**A survey of films that contain zirconium for a prescribed minimum direct gap**

The search covers 11 films that contain zirconium, of which one with a minimum direct gap of 3.062 eV, to within 0.100 eV, is required. Each candidate is calculated individually with PBEsol in VASP. The table below lists the mean nearest-neighbour distance of each candidate, taken from earlier calculations.

| candidate | crystal structure | film | mean nearest-neighbour distance (Å) |
|---|---|---|---|
| ZrCoBi(110) | half-Heusler | 4.3 Å | 2.4190 |
| Ce2ZrO6(10-10) | P-3m1 | 13.0 Å | 2.1598 |
| ZrS2(001) | P2_1/c | 12.4 Å | 2.4749 |
| ZrTiO4(100) | Pmn2_1 | 7.8 Å | 1.8526 |
| ZrTiPb2O6(010) | Amm2 | 16.0 Å | 2.0335 |
| ZrSiC2(10-10) | P6_3mc | 14.2 Å | 1.9423 |
| ZrTiS4(010) | P2_1/m | 5.5 Å | 2.3330 |
| Zr3Ti2O10(100) | – | 9 Å, Ti at the surface | 1.9695 |
| ZrZnO3(11-20) | R3c | 5.3 Å | 1.9507 |
| Li2ZrF6(10-10) | P-31m | 4.3 Å | 1.9392 |
| CaSc2ZrO6(010) | P2_1/c | 10.3 Å | 2.0247 |

In earlier results for films that contain zirconium, the mean nearest-neighbour distance and the minimum direct gap mostly move in opposite directions, those with a larger mean nearest-neighbour distance having a smaller minimum direct gap. This serves as a guide to the choice. Ce2ZrO6(10-10) is calculated first and gives 1.836 eV. This result is too low, so a crystal with a smaller mean nearest-neighbour distance is taken next: CaSc2ZrO6(010), with a mean nearest-neighbour distance of 2.0247 Å. It gives 3.090 eV. This identifies the crystal sought, and the search concludes after two runs.